A search through crystals of space group P-6m2 for a given density

We search 12 crystals of space group P-6m2 for a density of 2.51 g/cm³, within 0.50 g/cm³. Each candidate needs its own calculation. These use PBE in GPAW. For all candidates, the mean atomic mass is known in advance. It is listed below.

```
candidate   mean atomic mass (u)
TaMo3As4                   96.06
LuYIr6BC3                 122.00
LiMgCo12P8                 44.83
Na4BrN                     30.98
Cd3Si3B2C2                 46.71
Co3Ir                      92.25
Nb6AlSiC4                  55.05
Na6SiTe                    36.70
BaLaZn2Ge2                 92.04
Ti2PBr                     51.65
HfWC2                      96.59
MgSnN2                     42.76
```

For crystals of space group P-6m2, earlier results link two properties. A higher mean atomic mass mostly comes with a higher density. We pick candidates with this in mind. First comes Cd3Si3B2C2. The calculated density is 5.27 g/cm³. The last result is too high. We therefore try Na4BrN, whose mean atomic mass of 30.98 u is lower. This gives 2.24 g/cm³. The result is close enough to the target. This crystal is the answer.